We look for the shear strain between [0001] and [11-20] that brings the Fermi velocity of Ag (P6_3/mmc) to 13.840 ×10⁵ m/s, to within 0.020 ×10⁵ m/s, with PBE calculations run in SIESTA. Calculations are limited to the settings 0, +1.5, +3 and +4.5 %.

We start at +4.5 % and obtain 13.344 ×10⁵ m/s. An extreme setting was tried first. Its result falls short of the target, which leaves settings on one side only. Next: +3 %, with 13.485 ×10⁵ m/s. From a straight line through the last two points, the target lies at about -0.8 %. At 0 %, the nearest available setting, the run gives 13.830 ×10⁵ m/s. The result is close enough to 13.840 ×10⁵ m/s, and the search ends here.